The band gap of ZnTe (zinc blende) as a function of biaxial strain in the (001) plane, and where it hits the target

At which biaxial strain in the (001) plane does the band gap of ZnTe (zinc blende) reach 1.49 eV, within 0.01 eV? We answer this with SCAN calculations in GPAW. We can only run the calculations at 0, +0.75, +1.5 and +2.25 %.

We start at +2.25 % and get 1.45 eV. The value from the first run, made at the extreme setting, is too low. With only one direction left, we take +0.75 % next. The result is 1.58 eV. A linear estimate based on the last two runs gives +1.79 %. Next is +1.5 %, the closest available setting, with a result of 1.51 eV. Neither +1.5 % nor +2.25 % gives a result within the tolerance, although the target of 1.49 eV lies between them and they are neighbours. The better of the two is +1.5 % with 1.51 eV. A straight line through both results crosses the target near +1.75 %.